This part of the data set looks for a crystal among 13 crystals that contain hafnium whose transverse speed of sound is 4.2 km/s, to within 0.1 km/s. Candidates are calculated one after the other with PET-OMat-S in UPET 0.3.1. For each candidate, the volume per atom is already available from earlier calculations and is collected in the table that follows.

| candidate | volume per atom (Å³) |
|---|---|
| Sc3HfRu8 (R3m) | 16.4 |
| HfVW2Si4 (Pmm2) | 15.3 |
| Zr2Hf2TiN5 (R-3m) | 11.5 |
| HfTi2C3 (Immm) | 11.0 |
| ZrHf2VO8 (Cmmm) | 12.2 |
| HfTaNbC3 (I4mm) | 11.7 |
| HfTi2TaO8 (Pmmm) | 11.6 |
| Hf3V2CN4 (R-3m) | 10.7 |
| HfNb2Mo3N6 (P-62m) | 10.7 |
| HfTi5N6 (P2/m) | 10.0 |
| Hf2Ti5N7 (C2/m) | 10.3 |
| HfTi4N5 (Immm) | 10.1 |
| ZrHf2N4 (Pm) | 16.1 |

In earlier results for crystals that contain hafnium, a lower transverse speed of sound mostly appears together with a larger volume per atom, and the search used this relation to decide which candidates to calculate.

The search starts with Zr2Hf2TiN5, whose transverse speed of sound comes out at 3.9 km/s. That result is too low, so the next candidate is a crystal with a smaller volume per atom: Hf3V2CN4, whose volume per atom is 10.7 Å³. It gives 3.5 km/s. Contrary to the rule of thumb, Hf3V2CN4 took the value further from the target. The volume per atom evidently does not decide the outcome by itself, and the search goes on. Since the value lies below the target, the search moves to a smaller volume per atom and takes HfTi5N6 (10.0 Å³), which yields 4.7 km/s. According to a linear estimate based on the last two results, a volume per atom of about 10.3 Å³ should meet the target. Of the remaining candidates, Hf2Ti5N7 lies closest at 10.3 Å³, and the calculation returns 4.2 km/s. That result matches the target of 4.2 km/s, so this crystal is the one that was sought.